### Finding the biaxial strain in the (001) plane that gives SiGeSnN4 (Pm) the strain normal to the plane we want

So, for SiGeSnN4 (Pm): which biaxial strain in the (001) plane brings its strain normal to the plane to −0.843 %, to within 0.200 %? We'll work it out with PET-OMAD-S, using UPET 0.3.1. We can only run it at -2, -1, +1 and +2 %, so those are the settings to pick from.

First try: −1 %, which gives 0.849 %. The value so far is too high, and we know that a crystal that is stretched in a plane usually gets thinner across it. That points us to +2 %, which gives −1.732 %. The linear estimate from the last two runs puts the target at about +1.0 %. At +1 %, the nearest option, we get −0.853 %. That's within the tolerance of the target, so we can stop here.